Which of 11 crystals that contain phosphorus has a formation energy of -0.560 eV/atom, to within 0.030 eV/atom? The formation energy is calculated for one candidate after another with PBEsol in Quantum ESPRESSO. From earlier calculations, volume per atom is already known for each candidate:

\begin{tabular}{lr}
\hline
candidate & volume per atom (Å³) \\
\hline
Cd3P2 (P4\_2/nmc) & 23.243 \\
CoWP (Pnma) & 11.833 \\
LiZnP (half-Heusler) & 15.157 \\
NbP (zinc blende) & 21.085 \\
MoP (P6\_3/mmc) & 14.115 \\
Al6P5N (P31m) & 18.289 \\
YAlGa2P4 (Pm) & 22.616 \\
In4SbAs2P (Pmm2) & 28.956 \\
GaInP2N4O2 (P1) & 12.480 \\
AlGaB2P4 (P-42m) & 15.562 \\
Al4Ga2As5P (P3m1) & 22.360 \\
\hline
\end{tabular}

For crystals that contain phosphorus, earlier results indicate that formation energy is mostly higher where volume per atom is larger. The search uses this to pick candidates.

Starting with Cd3P2, the calculation gives -0.023 eV/atom. Since the result is above the target, GaInP2N4O2 is chosen next for its smaller volume per atom of 12.480 Å³. Its result is -0.778 eV/atom. From the last two results, a straight line points to a volume per atom of about 15.588 Å³. Closest to that is AlGaB2P4, with 15.562 Å³, which gives -0.229 eV/atom. Next, MoP is chosen, since its volume per atom of 14.115 Å³ lies nearest to the 13.704 Å³ given by a straight line through the last two results. It gives -0.740 eV/atom. Joining the last two results by a straight line gives a volume per atom of about 14.625 Å³. LiZnP, with 15.157 Å³, is nearest among those left and yields -0.553 eV/atom. This crystal is the one that was looked for, and the search ends here.